## Share of Sr replaced by Ca needed to reach a target lattice parameter a for BaSr3Sb2O (I4mm)

At which share of Sr replaced by Ca does the lattice parameter a of BaSr3Sb2O (I4mm) reach 5.0198 Å, within 0.0100 Å? Calculations with r2SCAN in the unnamed plane-wave code answer this. Runs are possible only at 0, 33.3, 66.7 and 100 %.

A first calculation at 66.7 % returns 4.8840 Å. One point cannot show which way raises the value, so a second run is made at 33.3 %: 4.9775 Å. Right direction, but short of the target. Going on to 0 % gives 5.0215 Å. The target of 5.0198 Å is met within the tolerance, and the search is complete after three runs. Exactly 5.0198 Å would correspond, by interpolation, to about 1.3 %.

The table gives every run in order of execution.

```
share replaced (%)   a (Å)
66.7                4.8840
33.3                4.9775
0                   5.0215
```